This report tracks a search: we vary the pressure for SiGe (P3m1) until its lattice parameter c reaches 15.77 Å within 0.02 Å, calculating with LDA in CP2K. At present the workflow accepts just the settings 0, 1.5, 3, 4.5 and 6 GPa.

The first result is 15.87 Å, at 0 GPa. The result so far is too high. Since pressure usually shortens the lattice parameters, the search moves to 3 GPa, which gives 15.70 Å. A straight line through the last two runs reaches the target at about 1.8 GPa. The nearest available setting is 1.5 GPa, and it gives 15.78 Å. The result matches 15.77 Å within the tolerance, and the search stops after three runs.